For CsHgAs3O6 (R3), the question was at which biaxial strain in the (0001) plane its minimum direct gap would equal 2.93 eV, to within 0.02 eV. Runs with HSE06@PBE in GPAW were made to answer it. The crystal structures had been relaxed with r2SCAN before these calculations were made. Runs were possible at -1, 0, +1 and +2 % and at no intermediate or further settings.

A first run was made at −1 % and gave 3.14 eV. At the outermost setting the value was too high. This left the settings on one side only, and of these 0 % was taken next. It gave 3.06 eV. A straight line through the last two runs reached the target at about +1.6 %. The nearest available setting was +2 %, which gave 2.90 eV. The runs at 0 % and +2 % lay on either side of the target, so +1 % was tried next. The result was 2.98 eV. The target of 2.93 eV lay between the results for +1 % and +2 %, which were neighbouring settings, but neither result was within the tolerance. The closer of the two was +2 %, with 2.90 eV. A straight line between the two results reached the target at about +1.6 %.